### Screening crystals of space group R3 for a target volume per atom

Target: a volume per atom of 13.4 Å³, within 0.1 Å³. Candidates: 10 crystals of space group R3. Method: CHGNet 0.3.0 in the chgnet package, one candidate at a time. Known mean atomic mass of each candidate:

| candidate | mean atomic mass (u) |
|---|---|
| Mg2TaMoO6 | 42.2 |
| Cr3NiO6 | 31.1 |
| InNi2PO6 | 35.9 |
| HfTiNi2O6 | 44.0 |
| InNi2SbO6 | 45.0 |
| TiRu2PbO6 | 55.3 |
| GaIn3O6 | 51.0 |
| Mn2BiAsO6 | 49.0 |
| InNi2AsO6 | 40.3 |
| WGe3Pb3O12 | 64.0 |

The search relies on a rule for crystals of space group R3. From earlier results, those with a higher mean atomic mass mostly show a larger volume per atom. The first candidate is Mg2TaMoO6. Its volume per atom comes out as 11.6 Å³. The result is below the target. Next is Mn2BiAsO6, whose mean atomic mass is higher, at 49.0 u. It gives 13.4 Å³. This is the crystal the search looked for.